# Screening crystals of space group F-43m for a target band gap

Among 15 crystals of space group F-43m, we look for one whose band gap lies within 0.20 eV of 2.86 eV. The calculations use SIESTA 5.4.2 at the revPBE level, one candidate at a time. All structures were first relaxed with PBEsol and then used unchanged in the calculations. For all candidates, the mean atomic mass is available in advance:

```
candidate	mean atomic mass (u)
ZrSi4GeN8	28
MnNiPdGe	73
Fe2NiSi	50
MnNiRhSn	84
Si4GePbN8	36
BaSrZrSnO6	53
HfSi4GeN8	34
CoCuRh4O8	47
MnCoNiGe	61
CoCuAgMo	82
LaTiAlPbO6	52
MgZnAl4O8	23
MgZnGa4O8	35
MgSc4ZnO8	28
MnNiRhGe	72
```

The choice of candidate is guided by earlier results for crystals of space group F-43m: in these, the mean atomic mass and band gap mostly move in opposite directions, so a higher mean atomic mass points to a smaller band gap.

The search starts with MgSc4ZnO8. Its band gap comes out at 3.76 eV. The result lies above the target. We therefore move to a higher mean atomic mass and try Si4GePbN8 (36 u), which gives 1.98 eV. Drawing a straight line through the two most recent results points to a mean atomic mass near 32 u. We therefore try HfSi4GeN8 (34 u) and obtain 3.09 eV. As the value exceeds the target, a crystal with a higher mean atomic mass is chosen next. This is MgZnGa4O8, at 35 u, and the result is 3.06 eV. This crystal meets the target of 2.86 eV, which concludes the search after four runs.